A Debye temperature of 299.90 K, to within 8.00 K, is sought among 10 crystals of the CsCl type. Each candidate in turn is calculated with PET-MAD-S 1.6 in UPET. Values of the volume per atom for all candidates, obtained in earlier calculations, are collected in the table below.

| candidate | volume per atom (Å³) |
|---|---|
| InRh | 16.5 |
| ZrOs | 17.5 |
| LaZn | 26.2 |
| LaAg | 27.3 |
| HfRu | 17.0 |
| ZrRu | 17.5 |
| LaHg | 29.7 |
| WMo | 15.9 |
| TlCl | 28.3 |
| LaCd | 30.1 |

Among crystals of the CsCl type, a larger volume per atom has mostly gone with a lower Debye temperature in earlier results, and the choice of candidates is guided by this.

For HfRu, the first candidate, the Debye temperature comes out at 322.99 K. The result is above the target, which points to a crystal with a larger volume per atom. ZrOs, whose volume per atom is 17.5 Å³, gives 304.18 K. The crystal sought has therefore been found, after two runs.